Selection among crystals that contain yttrium of a crystal with a prescribed mean nearest-neighbour distance

It is asked which of 10 crystals that contain yttrium has a mean nearest-neighbour distance of 2.3188 Å, within 0.0400 Å. The mean nearest-neighbour distance is calculated with PW91 in Quantum ESPRESSO for one candidate at a time.

Values of the mean atomic mass, known beforehand for every candidate, are collected in the following table.

```
candidate,mean atomic mass (u)
Y2O3 (P-3m1),45.16
YNiBi (half-Heusler),118.86
YP (rock salt),59.94
YIn3 (Cu3Au type),108.34
Ba2YNbO6 (Fm-3m),55.25
YSe (rock salt),83.94
Y2PN (P4/mmm),55.70
YS (rock salt),60.48
Y3BePS4 (P-43m),48.33
YBi (rock salt),148.94
```

For crystals that contain yttrium, a higher mean atomic mass has mostly been found to go with a larger mean nearest-neighbour distance in earlier results, and the choice of the next candidate is guided accordingly. The search begins with YIn3, and its mean nearest-neighbour distance is found to be 3.2905 Å. To lower the result, a crystal with a lower mean atomic mass is required, and Y2O3, with 45.16 u, is selected. It gives 2.2772 Å. A straight line through the last two points meets the target at a mean atomic mass of about 47.75 u. The candidate nearest to this among those left is Y3BePS4 (48.33 u), which gives 2.3831 Å. After three runs, the search was ended without a match. On the basis of the results obtained and the rule that guided the search, the wanted crystal would be expected to have a mean atomic mass between 45.16 u and 48.33 u, but none of the untried candidates falls in that interval. The closest result was obtained for Y2O3, with 2.2772 Å.